I wanted one of 10 point defects in crystals that contain tungsten with a change in volume per atom of 0.861 %, within 0.200 %. The candidates were calculated one by one with GFN1-xTB in tblite 0.8.0. From earlier calculations we already know the distance to the site's neighbours of every candidate:

```
candidate  crystal structure                      defect  mean distance to neighbours (Å)
W4Se5S3                 P3m1  Mo-doped, cell of 36 atoms                            2.537
TaW2MoS8               P-6m2  Te-doped, cell of 36 atoms                            2.744
WMo3Se4S4                 Cm                     16.7% V                            2.419
W2Mo2Se7S               P3m1  Bi-doped, cell of 36 atoms                            2.733
W3SeS5                    Cm  Ta-doped, cell of 27 atoms                            2.458
WMoSe4                 P-3m1   P-doped, cell of 36 atoms                            2.461
NbW3S8                  Pmm2  As-doped, cell of 24 atoms                            2.530
W4Se7S                    Pm                    14.3% Bi                            2.891
W2MoS6                    Cm   V-doped, cell of 36 atoms                            2.372
W2Se3S                  P3m1   P-doped, cell of 24 atoms                            2.461
```

What helps here is that, in earlier results for point defects in crystals that contain tungsten, a larger distance to the site's neighbours has mostly come with a larger change in volume per atom. So the distance to the site's neighbours can guide which one to check. I started with V-doped W2MoS6, which gives -1.525 %. Too low means going to a larger distance to the site's neighbours. For Mo-doped W4Se5S3 (distance to the site's neighbours 2.537 Å) the result is 0.198 %. That's below the target. Next is Te-doped TaW2MoS8, whose distance to the site's neighbours is larger at 2.744 Å, and it gives 0.577 %. That's too low, so next is a crystal with a larger distance to the site's neighbours: W4Se7S with 14.3% Bi, at 2.891 Å. It gives 2.227 %. After four runs, I have to report that the search came up empty. The results and the search rule both point to a distance to the site's neighbours somewhere between 2.744 Å and 2.891 Å, and there's no untried candidate in that interval. Te-doped TaW2MoS8's value of 0.577 % was the nearest we got.